Out of 8 crystals of space group Pmmm, the goal is one with a mean nearest-neighbour distance of 2.01 Å, within 0.02 Å. Candidates are calculated one after another with PET-MAD-S 1.6 in UPET. The mean atomic mass of each candidate, known in advance, is listed here.

\begin{tabular}{lr}
\hline
candidate & mean atomic mass (u) \\
\hline
BaLaAu10 & 187 \\
SnPb3F10 & 66 \\
TiTaSi2 & 71 \\
TiVSi2 & 39 \\
BaLaAg10 & 113 \\
Nb4P3C & 60 \\
CdSiB4 & 31 \\
TiNbSi2 & 49 \\
\hline
\end{tabular}

A rule of thumb from earlier work on crystals of space group Pmmm: where the mean atomic mass is higher, the mean nearest-neighbour distance is mostly larger. This guides the choice here. I started with SnPb3F10, which gives 2.32 Å. The result is above the target, so I moved to a crystal with a lower mean atomic mass, namely CdSiB4 (31 u). That gives 2.02 Å. So this crystal is the one, found after two runs.